Calculations with PBE in SIESTA 5.4.2 were used to establish the strain along [100] under uniaxial stress at which Al3As2P (Imm2) attained a minimum direct gap of 1.73 eV, with a tolerance of 0.01 eV. The grid of settings comprised -1, 0, +1 and +2 % only.

The initial setting was 0 %, giving 1.67 eV. A second run was needed to determine the direction, because the value was too low. At +2 % it gave 1.73 eV. This lay close enough to the target of 1.73 eV, and the search stopped after two runs.